Screening crystals of space group Pmn2_1 by maximum zone-centre phonon frequency without LO shift

The search covers 17 crystals of space group Pmn2_1, looking for a maximum zone-centre phonon frequency without LO shift of 173 cm⁻¹ give or take 20 cm⁻¹. Each candidate is calculated in turn, with PET-OMAD-S in UPET 0.3.1.

Earlier calculations give the volume per atom of each candidate, as listed below.

```
candidate   volume per atom (Å³)
Si2Ge3Sn                   23.48
CuAg2Pb                    18.18
InPt2As                    17.74
Li3SbO4                    11.41
GeSn2C                     21.25
Li3BiO4                    11.93
Pt2SiGe                    15.50
InPt2Sb                    19.17
AuRhGe2                    16.25
InPd2P                     16.41
Ti2AlPt2As                 15.41
In2PBr                     26.40
WSnO5                      14.05
Hf2TiNbN4                  10.64
CuAgAs2S2                  20.72
InPt2P                     16.80
Al3AsP2                    21.23
```

Earlier results suggest a rule for crystals of space group Pmn2_1. Those with a larger volume per atom mostly show a lower maximum zone-centre phonon frequency without LO shift, and the next candidate is picked accordingly.

The search starts with AuRhGe2, whose maximum zone-centre phonon frequency without LO shift comes out at 245 cm⁻¹. Too high. The next candidate should have a larger volume per atom, so InPt2As (17.74 Å³) is tried. It gives 237 cm⁻¹. That is too high, so next comes a crystal with a larger volume per atom: CuAg2Pb, at 18.18 Å³. It gives 170 cm⁻¹. The crystal matches the target of 173 cm⁻¹, so no further crystals need checking.